Finding the biaxial strain in the (0001) plane at which In2AgAu2 (P3m1) reaches a target mean nearest-neighbour distance

Using GPAW with PBE+D3(BJ), we search for the biaxial strain in the (0001) plane that gives In2AgAu2 (P3m1) a mean nearest-neighbour distance of 2.916 Å, accepting any result within 0.003 Å of this value. The setup permits computations at 0, +1.5, +3 and +4.5 %, and no further settings are included in the series.

The first run, at 0 %, gives 2.951 Å. With the first run placed at the outermost setting and its result above the target, every remaining candidate lies on one side. The next step is +1.5 %, and it gives 2.943 Å. Since the previous step was in the right direction but too short, we proceed to +3 %, where the result is 2.916 Å. Since this falls inside the tolerance, the search ends, after three runs in total.